Aim: find the pressure at which SnO2 (P3_221) has a density of 7.211 g/cm³, within 0.100 g/cm³. Method: PBE, run in the unnamed plane-wave code. No setting other than 0, 4, 8 and 16 GPa can be run.

A first run is made at 8 GPa. It gives 6.256 g/cm³. So far the result is too low. It is known that pressure raises the density. The search therefore moves to 16 GPa, which gives 7.258 g/cm³. The result is within the tolerance. The search is complete after two runs. Between the runs, an interpolation puts exactly 7.211 g/cm³ at about 15.62 GPa.